You want to know what thickness of a film with (001) faces brings the mean nearest-neighbour distance of ScN (rock salt) to 2.218 Å, give or take 0.001 Å. I find out with PBE in Quantum ESPRESSO. The available runs cover 6.8, 11.3, 15.8 and 20.3 Å, with nothing in between.

The first result, at 6.8 Å, is 2.200 Å.

A value below the target came from the very first run, which used an extreme setting. Only the settings on the opposite side are left, and 11.3 Å is tried next, giving 2.204 Å.

Since the last step goes the right way without getting there, I try 15.8 Å, further on, and get 2.218 Å.

It falls within the tolerance, which ends the search after three runs.